Screening crystals that contain indium by density of states near the Fermi level

Among 13 crystals that contain indium, we look for a density of states near the Fermi level of 0.122 states/eV per atom, with a tolerance of 0.010 states/eV per atom. The density of states near the Fermi level is calculated with PBE+D4 in CP2K 2026.2, one crystal after another. The crystal structures were relaxed beforehand with PBEsol.

Below, each candidate is shown with its mean atomic mass, which is known beforehand.

```
candidate	structure	mean atomic mass (u)
GaIn2AsN2	Imm2	67.0
InCu4	P-6m2	73.8
InAu4	P-6m2	180.5
InBSbN	R3m	65.3
In2SbN	R3m	91.4
AlInTeC	R3m	70.4
In5Te3S2	I4/mmm	102.1
GaIn2As2N	Imm2	77.2
In2AsN	P3m1	79.6
InAg4	P-6m2	109.3
Lu6ZnInC2	P4/mmm	125.4
GaInSb2	Cm	107.0
GaInAsN	Pm	68.4
```

Earlier results for crystals that contain indium show that those with a higher mean atomic mass mostly have a higher density of states near the Fermi level. This guides the choice of candidates. Our first choice is In2AsN, with a result of 0.193 states/eV per atom. We need a lower value, so we choose InBSbN with its lower mean atomic mass of 65.3 u. It gives 0.125 states/eV per atom. This is the crystal we were after, which ends the search after two runs.